**Matching a set longitudinal speed of sound for HfZn3Ga3 (R-3m) by varying the share of Ga replaced by Al**

The aim is to find the share of Ga replaced by Al at which the longitudinal speed of sound of HfZn3Ga3 (R-3m) reaches 4.572 km/s, to within 0.040 km/s. This is determined from calculations with PBEsol in the unnamed code. Results can only be obtained for 0, 33.3, 66.7 and 100 %.

The initial calculation, at 66.7 %, returns 4.866 km/s. The value is above the target. One run alone does not indicate the direction, so a second is made at 0 %, giving 4.435 km/s. A straight line through the last two runs reaches the target at about 21 %. The nearest available setting is 33.3 %, which gives 4.651 km/s. No setting meets the tolerance. The target of 4.572 km/s lies between the results for the neighbouring settings 0 % and 33.3 %, but neither is close enough. The nearer is 33.3 %, with 4.651 km/s, and a straight line between the two results reaches the target at about 21 %.

All runs described above are listed below in the order in which they were carried out.

```json
[
  {"share replaced (%)": 66.7, "longitudinal speed of sound (km/s)": 4.866},
  {"share replaced (%)": 0, "longitudinal speed of sound (km/s)": 4.435},
  {"share replaced (%)": 33.3, "longitudinal speed of sound (km/s)": 4.651}
]
```